We have 10 crystals with the Heusler structure and want one with a transverse speed of sound of 2.894 km/s, allowing 0.050 km/s. Calculations with PET-OMAD-S in UPET are made for one candidate at a time. Each candidate's mean atomic mass is already available. The table below collects these values.

| candidate | mean atomic mass (u) |
|---|---|
| YInAu2 | 149 |
| Y2TlAg | 123 |
| YInCu2 | 83 |
| TiTaMo2 | 105 |
| ZrInCu2 | 83 |
| Sc2NiPd | 64 |
| YInAg2 | 105 |
| TiAlPd2 | 72 |
| TiNbMo2 | 83 |
| VAlFe2 | 47 |

Earlier results for crystals with the Heusler structure show that those with a higher mean atomic mass mostly have a lower transverse speed of sound. We use this to guide the choice.

The first candidate is YInAu2, and its transverse speed of sound comes out as 1.448 km/s. The value lies below the target. Moving to a lower mean atomic mass, we calculate TiTaMo2, whose mean atomic mass is 105 u, and get 1.766 km/s. Since we are below the target, we choose a crystal with a lower mean atomic mass. Sc2NiPd, at 64 u, gives 2.487 km/s. Too low, then, and so the next candidate should have a lower mean atomic mass. We take VAlFe2 (47 u) and find 4.297 km/s. The search stops here without finding the crystal. The rule we followed, together with what we have computed, points to a mean atomic mass between 47 u and 64 u, but no candidate left to try has a value there. Of the crystals examined, Sc2NiPd came nearest, with 2.487 km/s.